We want to know at which strain along [100] under uniaxial stress the mean nearest-neighbour distance of LaCeSb2Te2 (P4mm) comes to 3.1994 Å, give or take 0.0005 Å. The calculations were done with PET-OMat-S in UPET. I should say that runs are possible at -1.5, -1, -0.5 and 0 % and at nothing in between.

The first run, at −0.5 %, gave 3.1963 Å. Up to now the value is too low. It is known that stretching a crystal usually moves its atoms apart. Following that, the search moves on to 0 %, where the result is 3.1993 Å. That meets the target within the tolerance, so there was no need to go further. In all, the search used two runs.